### Pressure as a control on the band gap of CaZrO3 (cubic perovskite)

For CaZrO3 (cubic perovskite), we search for the pressure that yields a band gap of 5.165 eV within 0.010 eV, running G0W0@PBE calculations in VASP. All calculations start from structures that r2SCAN had already relaxed. Runs are available at 0, 1.5, 3 and 6 GPa and at no other settings.

Starting at 0 GPa, we find 4.965 eV. With the first run at the edge of the range and its value too low, every remaining candidate lies on one side. The search turns to 3 GPa and obtains 5.084 eV.

Drawing a straight line through the two latest results puts the target near 5.0 GPa. At 6 GPa, the closest setting on offer, the result is 5.165 eV. The value now falls within the tolerance, which ends the search after three runs.